Calculations with HLE17 in VASP are used, one candidate at a time, to find which of 12 crystals that contain indium has an effective hole mass of 0.76 mₑ to within 0.03 mₑ. Before these calculations, all structures were relaxed with r2SCAN. From earlier calculations, the band gap is available for every candidate. These values appear in the table that follows.

| candidate | band gap (eV) |
|---|---|
| AlGa2In2P5 (R3m) | 1.27 |
| Li2GaInS4 (I-4) | 3.35 |
| Sc2AlIn2N5 (R-3m) | 1.81 |
| AlIn2As2P (Cm) | 0.91 |
| Na2GaInS4 (I-4) | 3.05 |
| In2CuAuS4 (I-4) | 0.59 |
| YSc2In2N5 (R-3m) | 1.19 |
| Sc2GaIn2N5 (R-3m) | 1.85 |
| Al3In2As3P2 (R3m) | 1.18 |
| K2GaInS4 (I-4) | 2.89 |
| AlInAsP (P3m1) | 1.11 |
| GaInAu2S4 (I-4) | 0.55 |

Within crystals that contain indium, earlier results show that the effective hole mass is mostly larger where the band gap is larger. This tendency guides the selection. The first candidate is Na2GaInS4, with an effective hole mass of 0.97 mₑ. The result is too high, so the next candidate should have a smaller band gap: K2GaInS4, at 2.89 eV, which gives 1.16 mₑ. The result for K2GaInS4 moved away from the target, against the rule of thumb, so band gap is not all that counts. The search continues. Next comes Sc2AlIn2N5, chosen for its smaller band gap of 1.81 eV because the last result was too high, and it yields 0.73 mₑ. The tolerance is satisfied, which identifies this crystal as the one the search was looking for.